**Selecting one of the crystals of space group R3c that contain oxygen by its Young's modulus**

The aim was to find, among 11 crystals of space group R3c that contain oxygen, a crystal whose Young's modulus is 167.01 GPa to within 3.00 GPa. Each candidate was calculated separately using MACE-MPA-0 in MACE.

The volume per atom of each candidate is known from earlier calculations and is listed below.

```
candidate  volume per atom (Å³)
Ag3PO3                   14.040
GaInO3                   11.429
VInO3                    11.744
CdSnO3                   12.843
MnSnO3                   12.409
ZrMnO3                   13.056
MgTiO3                   10.596
HfCoO3                   11.898
NaTaO3                   12.253
NaNbO3                   12.602
LuGaO3                   11.581
```

The choice of the next candidate is guided by earlier results for crystals of space group R3c that contain oxygen, in which a larger volume per atom mostly coincided with a lower Young's modulus.

For the first candidate, LuGaO3, the Young's modulus comes out as 174.61 GPa.

Since the result is above the target, I chose a crystal with a larger volume per atom, namely VInO3 (11.744 Å³), which gave 165.96 GPa.

This is the crystal in question, and the search ends after two runs.